Problem: find one of 10 crystals that contain phosphorus with a maximum zone-centre phonon frequency without LO shift of 271.7 cm⁻¹, allowing 20.0 cm⁻¹. Calculations use PET-OMAD-S in UPET, one candidate at a time.

The candidates and their known mean atomic masses:

| candidate | mean atomic mass (u) |
|---|---|
| Pt6SbP (I4mm) | 165.4 |
| Ga5InAs4P2 (Pm) | 68.8 |
| Li3PO4 (Pnma) | 14.5 |
| Ru2P (antifluorite) | 77.7 |
| Al4PN3 (P-43m) | 22.6 |
| AlIn3Sb3P (Pmm2) | 96.0 |
| ScAl2B5P8 (Cm) | 25.0 |
| InB3P4 (P-4m2) | 33.9 |
| Sb2AsP (P-4m2) | 87.4 |
| Mn2P (I4/mcm) | 46.9 |

Among crystals that contain phosphorus, a higher mean atomic mass mostly goes with a lower maximum zone-centre phonon frequency without LO shift, according to earlier results. The search uses this rule.

1. We begin with ScAl2B5P8 and obtain 682.6 cm⁻¹.
2. The value exceeds the target, so the choice moves to a higher mean atomic mass. AlIn3Sb3P (96.0 u) gives 315.2 cm⁻¹.
3. The result exceeds the target. We therefore choose Pt6SbP, whose mean atomic mass is higher (165.4 u), and obtain 260.6 cm⁻¹.

The result meets the target of 271.7 cm⁻¹, so this is the crystal that was looked for.